## The formation energy of crystals that contain lead: a search for a given value

Of 13 crystals that contain lead, the aim was to identify one with a formation energy of -0.37 eV/atom, to within 0.06 eV/atom. The formation energy was obtained with rev-vdW-DF2 in CP2K, candidate by candidate.

The table below lists the mean nearest-neighbour distance of the candidates, as obtained in earlier calculations.

```
candidate,structure,mean nearest-neighbour distance (Å)
Pb2Bi2Se5,P-3m1,3.02
Ge7Pb3,R3m,2.62
Ge3Sn4Pb4C5,P3m1,2.47
Si5Ge3PbC3,P3m1,2.22
Nb3Pb,Pm-3n,2.78
GePb4C3,Amm2,2.41
Pb2TeSe,Pmc2_1,3.07
SnPb4Te4Se,R3m,3.23
SnPb3Te2Se2,Pm,3.07
Pb2SeS,Amm2,2.81
LaAlPb,I4_1md,2.95
Pb6Te2SeS3,C2/m,3.08
SnPbAs2,R3m,2.71
```

In selecting candidates, I relied on the trend found earlier for crystals that contain lead: those with a larger mean nearest-neighbour distance mostly showed a lower formation energy.

For the first candidate, Si5Ge3PbC3, the calculation gave a formation energy of 0.19 eV/atom. Since the result was too high, the next candidate was chosen with a larger mean nearest-neighbour distance. This was Ge3Sn4Pb4C5 (2.47 Å), which gave 0.94 eV/atom. The result for Ge3Sn4Pb4C5 moved away from the target, against the rule of thumb, which showed that the mean nearest-neighbour distance was not all that mattered. The search was continued. To bring the value down, the search moved to a larger mean nearest-neighbour distance: Pb6Te2SeS3, with 3.08 Å, gave -0.61 eV/atom. The last two results, joined by a straight line, pointed to a mean nearest-neighbour distance of about 2.99 Å. The nearest remaining candidate, Pb2Bi2Se5 with 3.02 Å, gave -0.49 eV/atom. To bring the value up, the search moved to a smaller mean nearest-neighbour distance: LaAlPb, with 2.95 Å, gave -0.37 eV/atom. This was the crystal that had been sought, and the search ended there.